## A search among crystals that contain tantalum for a given volume per atom

The task is to find, among 11 crystals that contain tantalum, one with a volume per atom of 13.853 Å³ ± 0.300 Å³. Candidates are calculated one by one with rev-vdW-DF2 in VASP 6.6.1. The mean atomic mass of each candidate is listed below. These values are already known.

| candidate | structure | mean atomic mass (u) |
|---|---|---|
| TaW2SnS8 | P3m1 | 76.98 |
| TaPt2Te3Se3 | P3m1 | 132.31 |
| TaWMo2S8 | Imm2 | 67.76 |
| TaFeTe2S2 | P-6m2 | 92.69 |
| TaSi4Ge2C3 | R3m | 47.46 |
| TaW3Se3S5 | P3m1 | 94.14 |
| TaSe2 | R3m | 112.96 |
| TaSnSe2S2 | Pm | 86.95 |
| Ta3WTe6Se2 | P3m1 | 137.52 |
| Ta2Mo2Te7Se | P3m1 | 127.16 |
| TaReSn2S8 | P2/m | 71.75 |

The candidates are crystals that contain tantalum. In earlier results for such crystals, a higher mean atomic mass mostly went with a larger volume per atom. This rule guides the search. The first calculation, for TaSe2, gives 21.999 Å³. The result is above the target, so a crystal with a lower mean atomic mass comes next. This is TaSi4Ge2C3, with 47.46 u. Its result is 13.966 Å³. This is the crystal that was sought. The search ends.